I want to know at which pressure the volume per atom of CuPd (CsCl type) comes to 13.33 Å³, within 0.06 Å³. To find out, I run PBE calculations in VASP 6.6.1. For this question, I am limited to 0, 5, 10 and 20 GPa.

A run at 0 GPa comes first, and it yields 13.70 Å³. My result is too high at this point. Since pressure lowers the volume per atom, the next setting should be 5 GPa. It gives 13.30 Å³.

This result lies within the tolerance of the target value, so no further run is needed. To hit 13.33 Å³ exactly, interpolation between the runs points to about 4.63 GPa.